Calculations with LDA in GPAW are used to find the shear strain between [110] and [001] that gives Si (diamond) a band gap of 0.461 eV, with a tolerance of 0.020 eV. All structures used here had previously been relaxed with HSE06. Runs are available at 0, +1.8, +3.6 and +5.4 % and at no intermediate or further settings.

The first calculation is done at +5.4 % and gives 0.178 eV. The first run used a setting at one end of the available range, and the result was too low. Only settings on one side are therefore left, and +3.6 % was run next. It gave 0.335 eV.

A linear estimate based on the last two runs gives +2.2 %. This is rounded to the nearest available setting, +1.8 %, which gives 0.457 eV. The result is within the tolerance, which ends the search. In total, three runs were needed.